## Dependence of the Fermi velocity of CoIr2Ru (C2/m) on the biaxial strain in the (001) plane

The question here is which biaxial strain in the (001) plane gives CoIr2Ru (C2/m) a Fermi velocity of 4.084 ×10⁵ m/s, within 0.005 ×10⁵ m/s. It is answered by a series of PBE calculations in Quantum ESPRESSO. Calculations are available only at the settings -1.6, -0.8, 0, +0.8 and +1.6 %.

A first calculation at -0.8 % gives a value of 4.174 ×10⁵ m/s.

A second point is needed, as the value is too high but one run cannot show which way to go. At -1.6 %, the result is 4.175 ×10⁵ m/s.

Moving the setting this way made the result worse, so the next run is placed on the other side, at 0 %, where it gives 4.160 ×10⁵ m/s.

A further step in the same direction is needed, as the target was not yet reached. At +1.6 %, the result is 4.082 ×10⁵ m/s.

This is close enough to the target of 4.084 ×10⁵ m/s, and the search stops.